For Ag (fcc), we look for the pressure that gives a density of 10.535 g/cm³, to within 0.030 g/cm³. Each run is an EAM calculation in LAMMPS 22 Jul 2025. The choice is restricted to 0, 1.5, 3, 4.5 and 6 GPa, since these are the only settings at which a run can be made.

We begin at 0 GPa and obtain 10.473 g/cm³.

So far the value is too low. Physics gives a clear hint here: pressure raises the density. Following that hint, we move to 1.5 GPa and obtain 10.620 g/cm³. The target of 10.535 g/cm³ lies between the results for 0 GPa and 1.5 GPa, two neighbouring settings, but neither result is within the tolerance. The closer of the two is 0 GPa, with 10.473 g/cm³. A straight line between the two results reaches the target at about 0.6 GPa.